## Finding the pressure that gives Cr2FeRuN (P4/mmm) the wanted density

At which pressure does the density of Cr2FeRuN (P4/mmm) come to 8.846 g/cm³, within 0.006 g/cm³? Calculations with PBEsol in GPAW 26.7.0 answer this. Only the settings 0, 1.5, 3 and 4.5 GPa can be used for the calculations.

The first run, at 1.5 GPa, gives 8.765 g/cm³.

So far the result is too low. It is known that pressure raises the density, and this points to 4.5 GPa as the next setting. That run gives 8.845 g/cm³.

That result is close enough to 8.846 g/cm³, and the search stops.